Strain along [010] under uniaxial stress as a control on the volume per atom of ZrHfTi2N4 (Cm)

We sought the strain along [010] under uniaxial stress at which the volume per atom of ZrHfTi2N4 (Cm) reached 10.95 Å³ to within 0.01 Å³, using PET-MAD-S 1.6 calculations in UPET 0.3.1. The available runs covered -1.5, 0, +1.5 and +3 % and no other settings.

We started at 0 %, which gave 10.81 Å³. The result so far was too low. It is known that stretching a crystal usually gives it more volume, so +3 % was chosen next and gave 10.95 Å³. This met the target of 10.95 Å³ within the tolerance after two runs in total.